For TiC (rock salt), I searched for the pressure that gives a maximum zone-centre phonon frequency without LO shift of 544.3 cm⁻¹ within 1.0 cm⁻¹, using calculations with AM05 in VASP. I could only run the calculations at 0, 2.5, 5 and 7.5 GPa.

I started at 7.5 GPa and got 570.8 cm⁻¹. I began with the extreme setting, but the value it gave was too high. All remaining settings lay on one side of it. With 2.5 GPa I obtained 553.4 cm⁻¹.

A straight line through the last two runs reaches the target at about -0.1 GPa. The nearest setting I could use was 0 GPa, and it gave 544.2 cm⁻¹. Since this lies within the tolerance, I took it as the final result and stopped.